### Screening of films that contain sodium for a set surface energy

The aim is to find, among 13 films that contain sodium, one with a surface energy of 0.696 J/m², within 0.020 J/m². Candidates are calculated one at a time with PBE in Quantum ESPRESSO. Each candidate's mean nearest-neighbour distance, known from earlier calculations, is given in the following table.

```
candidate,crystal structure,film,mean nearest-neighbour distance (Å)
NaBr(001),rock salt,12.1 Å,2.984
Na2ZnGeO4(010),C2/m,7.6 Å,1.994
Na2TaNbO6(11-20),R-3,5.5 Å,1.953
Na2HgO2(110),I4/mmm,9.8 Å,2.131
NaLuO2(001),I4_1/amd,5.0 Å,2.171
Na2Au2TeSe(010),Amm2,7.0 Å,2.685
NaBiSeS(100),Pmn2_1,4.2 Å,2.738
Na3Sb(0001),P6_3/mmc,19.1 Å,3.127
Na3Li3Sb2(11-20),P3m1,5.1 Å,2.827
Na4IrO4(001),I4/m,4.8 Å,2.090
Na2PtO2(010),Immm,7.0 Å,2.148
Na2SeO(110),P4/mmm,4.1 Å,2.424
Na2LiF3(10-10),P-3m1,11.0 Å,2.050
```

Among films that contain sodium, a larger mean nearest-neighbour distance has mostly gone with a lower surface energy in earlier results. The search uses this as a guide.

The first candidate is Na2LiF3(10-10), with a surface energy of 0.641 J/m². Since the result is too low, Na2TaNbO6(11-20) is chosen for its smaller mean nearest-neighbour distance (1.953 Å). It gives 0.691 J/m². That value lies within the tolerance, and the search among crystals ends here after two runs.